**Searching crystals of space group C2/m for a wanted minimum direct gap**

The question is which of 11 crystals of space group C2/m has a minimum direct gap of 2.1 eV, within 0.2 eV. It is answered by calculating the minimum direct gap of the candidates one by one, with GLLB-SC in GPAW. The structures were not relaxed in these calculations. They had already been relaxed with PBEsol.

Each candidate has a known mean atomic mass, and these values are listed in the following table.

| candidate | mean atomic mass (u) |
|---|---|
| Sr2ZrHfN4 | 62.6 |
| ZrGeO4 | 38.0 |
| Zn3Sb2S2Cl8 | 52.5 |
| Rb2MoO4 | 47.3 |
| Pb4TeSe2S | 143.3 |
| LiCuO2 | 25.6 |
| K2MgHfO4 | 43.1 |
| VPO5 | 23.1 |
| SnPb4Se4S | 129.5 |
| Ru3OsAs8 | 91.1 |
| CdSn2PbS4 | 85.7 |

Among crystals of space group C2/m, a higher mean atomic mass has mostly been found together with a smaller minimum direct gap in earlier results. The search is guided by this rule.

1. The first candidate is K2MgHfO4, for which a minimum direct gap of 7.1 eV is obtained.
2. The result lies above the target. For this reason SnPb4Se4S is taken next, as its mean atomic mass is higher (129.5 u). A value of 0.4 eV is obtained.
3. This result is too low, so a crystal with a lower mean atomic mass is chosen next: CdSn2PbS4, whose mean atomic mass is 85.7 u. It gives 1.3 eV.
4. The next candidate is chosen with a straight line through the last two results, which meets the target at a mean atomic mass of about 46.8 u. This is closest to Rb2MoO4 (47.3 u), which gives 7.0 eV.
5. A higher mean atomic mass should bring the value down, so Sr2ZrHfN4 is chosen, with 62.6 u. Its result is 2.1 eV.

The target, 2.1 eV, is met within the tolerance, so the search ends with this crystal after five runs.